I want to know at what share of B replaced by Ga the mean nearest-neighbour distance of InBSb2 (P3m1) comes to 2.4749 Å, within 0.0100 Å, and I determine this from PBEsol calculations run in VASP 6.6.1. The settings open to me are 0, 25, 50, 75 and 100 %. Nothing in between can be run.

The first run, at 75 %, gives 2.5837 Å.

Too high. A single run gives no direction, so I added a run at 100 % and got 2.6980 Å.

A straight line through the last two runs reaches the target at about 51 %. The nearest available setting is 50 %, which gives 2.5177 Å.

Closer, but still short of the target. Going further, to 0 %, gives 2.4291 Å.

A linear estimate from the last two points puts the target near 26 %. I ran the closest setting, 25 %, and got 2.4731 Å.

That meets the target within tolerance. I ended the search after five runs.